The task: among 9 crystals that contain indium, find one whose bulk modulus is 58.19 GPa, within 1.00 GPa. We run WC in SIESTA for one crystal at a time. Here is the formation energy of each candidate, as found in earlier calculations.

```
candidate  structure  formation energy (eV/atom)
In2S3           R-3c                       -0.64
Al3InP4        P-43m                       -0.49
CuInS2         P-4m2                       -0.52
AlInS3           R3c                       -0.89
InAu2Sn        P-6m2                       -0.14
Al2In      CdI2 type                        0.14
In3SbP2        I-4m2                       -0.11
GaInSb2          R3m                       -0.08
InN         wurtzite                       -0.16
```

Earlier results give us a rule of thumb for crystals that contain indium. When the formation energy is higher, the bulk modulus is mostly lower. This guides which candidate we try.

First up is InN, with a bulk modulus of 121.92 GPa.

Too high. The next candidate should have a higher formation energy. We choose Al2In, whose formation energy is 0.14 eV/atom, and get 58.03 GPa.

The search is over after two runs: this crystal is the one we were looking for.